### Finding the share of Ta replaced by Mo that sets the density of states near the Fermi level of Ta (bcc)

At which share of Ta replaced by Mo does the density of states near the Fermi level of Ta (bcc) reach 1.211 states/eV per atom, within 0.005 states/eV per atom? We answer this with PW91 calculations in SIESTA. Geometries were taken from an earlier relaxation with PBE. We can only run the calculations at 0, 3.12, 6.25 and 12.5 %.

The first run, at 6.25 %, gives 1.249 states/eV per atom. This is too high. One run does not show which way to go, so we try 12.5 %. It gives 1.211 states/eV per atom. The value is close enough. The search ends after two runs.